Selecting from crystals that contain mercury by effective electron mass

An effective electron mass of 0.45 mₑ, within 0.01 mₑ, is sought among 12 crystals that contain mercury, calculating the candidates one by one with mBJ in VASP. The crystal structures had been relaxed beforehand with PBEsol.

The following table gives, for each candidate, the minimum direct gap obtained in earlier calculations.

```
candidate     structure  minimum direct gap (eV)
TiHgO3             R-3c                    2.714
HfHgCO             P3m1                    2.978
Mg2CdHgTe4           Cm                    1.776
Cd3Hg3SeS5           Cm                    1.194
MgHgSe2            P3m1                    1.193
MgZn3Hg2Te6          Cm                    1.308
MgZn3Hg2S6           Cm                    2.147
Zn3HgSeS3          P3m1                    2.116
Hg2Pb2Te2SeS       Pmm2                    0.858
MgCdHgS3           P3m1                    1.864
Mg2HgTe3           P3m1                    1.220
ZnHgSiSe2S2         P-4                    2.260
```

Among crystals that contain mercury, a larger minimum direct gap has mostly come with a larger effective electron mass in earlier results, which guides the selection.

Starting with Mg2CdHgTe4, the result is 0.20 mₑ.

The result is too low, which points to a larger minimum direct gap. The next candidate is therefore HfHgCO, with a minimum direct gap of 2.978 eV, and it gives 0.44 mₑ.

The result meets the target of 0.45 mₑ within the tolerance, so this is the crystal sought.